### The transverse speed of sound of crystals that contain scandium: locating a crystal with a wanted value

The question is which of 11 crystals that contain scandium has a transverse speed of sound of 1.788 km/s, within 0.100 km/s. It is answered by calculating the transverse speed of sound of the candidates one by one, with PET-OMAD-S in UPET 0.3.1.

Before the search is started, the mean atomic mass is known for every candidate, as shown below.

```
candidate  structure  mean atomic mass (u)
Sc2AlGa3        R-3m                  54.3
YScB4           Pmmm                  29.5
ScGaPd2      Heusler                  81.9
Y2Sc2GaN5        R3m                  40.7
Sc4AlInN6       C2/m                  33.8
Sc2GaAg       P4/mmm                  66.9
ScCuAs2       P4/nmm                  64.6
YSc2GaN4      I4/mmm                  38.1
Sc6InSnC2      Fm-3m                  52.7
Sc7GaN8        P-6m2                  31.0
ScInN2      I4_1/amd                  46.9
```

For crystals that contain scandium, the mean atomic mass and the transverse speed of sound have mostly moved in opposite directions in earlier results: a higher mean atomic mass went with a lower transverse speed of sound. The next candidate is chosen on this basis. The search is started with ScCuAs2. Its transverse speed of sound comes out as 2.872 km/s. The result lies above the target. For this reason ScGaPd2 is taken next, as its mean atomic mass is higher (81.9 u). A value of 1.764 km/s is obtained. With this crystal the target is reached, so no further candidates need to be calculated.